## Finding a crystal among crystals of four elements that has the wanted shear modulus

This entry follows a search through 10 crystals of four elements for a shear modulus of 50.6 GPa, within 1.0 GPa. Each candidate is calculated in turn with PBE+D3(BJ), using the unnamed plane-wave code.

Here is the mean nearest-neighbour distance for each candidate, taken from earlier calculations.

```
candidate    structure  mean nearest-neighbour distance (Å)
LaBiTe2O        P4/nmm                                 2.73
Ga2In2TeSe3       P3m1                                 2.61
TiSnSeS3          P3m1                                 2.55
AlGa2In3Se6         Cm                                 2.57
ZnCd3Br2Cl6       P3m1                                 2.64
ScInGeS           P3m1                                 2.59
Al2GaIn3Se6         Cm                                 2.56
Ba2NbAlO6        Fm-3m                                 2.15
ZrHf4Ti3S16      P-3m1                                 2.49
Zr3Hf4TiS16      P-3m1                                 2.51
```

Earlier results for crystals of four elements show that those with a larger mean nearest-neighbour distance mostly have a lower shear modulus. This helps decide which candidate to try next. The search begins with Ga2In2TeSe3, at 16.3 GPa. That is too low, so next comes a crystal with a smaller mean nearest-neighbour distance: Ba2NbAlO6, at 2.15 Å. It gives 100.5 GPa. The last two results, joined by a straight line, point to a mean nearest-neighbour distance near 2.42 Å. Of the remaining crystals, ZrHf4Ti3S16 fits best (2.49 Å). Its result is 30.4 GPa. This search comes up empty. The results from three runs and the selection rule put the wanted mean nearest-neighbour distance between 2.15 Å and 2.49 Å, and no remaining candidate has a value in that span. For reference, the closest was ZrHf4Ti3S16 at 30.4 GPa.